The aim here is to find the biaxial strain in the (001) plane at which HfIn2GeO7 (Cm) attains an in-plane stress of −3.399 GPa, to within 0.600 GPa. The in-plane stress is computed with PBEsol in VASP. It should be kept in mind that the calculations were restricted to -3, -1.5, +1.5 and +3 %.

The first run, at −3 %, gives −6.389 GPa. The current value is too low, and the physics offers a clear guide here: more stretching needs more tensile stress. Following this, the search turns to −1.5 %, where the value is −3.136 GPa. With the result now inside the tolerance, the search ends. It required two runs in all. To reach exactly −3.399 GPa, an interpolation between the runs suggests a setting of about −1.62 %.